The task is to find, among 14 crystals that contain chromium, a crystal with a maximum atomic spin moment of 1.697 μB, within 0.060 μB. We calculate the maximum atomic spin moment for one candidate after another, with PBEsol in Quantum ESPRESSO 7.5.

Earlier calculations provide the volume per atom of every candidate, which we collect here.

| candidate | volume per atom (Å³) |
|---|---|
| CsCrCl3 (C2/m) | 27.0 |
| CuCrO2 (R-3m) | 10.7 |
| Cs2CrFeCl6 (C2/m) | 25.9 |
| La2CrNiO6 (R-3) | 11.4 |
| TaCrN2 (P4/mmm) | 9.7 |
| NbCrO4 (I-4m2) | 11.8 |
| NbCrN2 (P4/mmm) | 9.7 |
| Cr2GaCuSe6 (R3) | 19.2 |
| Sr2CrFeSe6 (Fm-3m) | 22.9 |
| TiCrCN (P4/mmm) | 9.1 |
| Hf2Nb2CrN5 (I4/mmm) | 10.6 |
| Nb2CrCN2 (Immm) | 10.1 |
| NbCrO4 (I4_1md) | 10.7 |
| ZrCrN2 (R-3m) | 10.0 |

To choose among the candidates, we use a trend seen in earlier results for crystals that contain chromium: those with a larger volume per atom mostly show a larger maximum atomic spin moment.

We start the search with Hf2Nb2CrN5 and obtain 2.132 μB.

That lies above the target, so we look for a smaller volume per atom. The choice is TiCrCN, whose volume per atom is 9.1 Å³, and the result is 1.733 μB.

This crystal is the one we were looking for, so the search ends here.